**Finding a crystal with a target effective electron mass among crystals of space group R3m**

The question is which of 11 crystals of space group R3m has an effective electron mass of 0.21 mₑ, within 0.03 mₑ. The effective electron mass is calculated for one candidate at a time with r2SCAN in the unnamed plane-wave code. Earlier calculations give the minimum direct gap for every candidate, listed below.

```json
[
  {"candidate": "Cd4HgTe3Se2", "minimum direct gap (eV)": 0.34},
  {"candidate": "ZnSe", "minimum direct gap (eV)": 1.90},
  {"candidate": "Zn5Cd2S7", "minimum direct gap (eV)": 1.96},
  {"candidate": "GeSnTeSe", "minimum direct gap (eV)": 0.58},
  {"candidate": "CaZn3O4", "minimum direct gap (eV)": 1.48},
  {"candidate": "RbLiTaNbO6", "minimum direct gap (eV)": 3.02},
  {"candidate": "ZnCd4Te4Se", "minimum direct gap (eV)": 0.88},
  {"candidate": "ScZnTlO4", "minimum direct gap (eV)": 1.42},
  {"candidate": "YAlGa2N4", "minimum direct gap (eV)": 1.81},
  {"candidate": "MgGeN2", "minimum direct gap (eV)": 0.65},
  {"candidate": "Na3SbSeS3", "minimum direct gap (eV)": 2.15}
]
```

In crystals of space group R3m, the minimum direct gap and effective electron mass have tended to move together in earlier results: a larger minimum direct gap mostly means a larger effective electron mass. That guides the search.

1. I started with ZnSe, whose effective electron mass comes out as 0.13 mₑ.
2. That falls short, so the next candidate is Na3SbSeS3, with a larger minimum direct gap of 2.15 eV. Its result is 0.83 mₑ.
3. From a straight line through the two most recent results, the target should sit at a minimum direct gap of about 1.93 eV. The best match left is Zn5Cd2S7 at 1.96 eV, giving 0.19 mₑ.

This crystal matches the target within tolerance, which ends the search.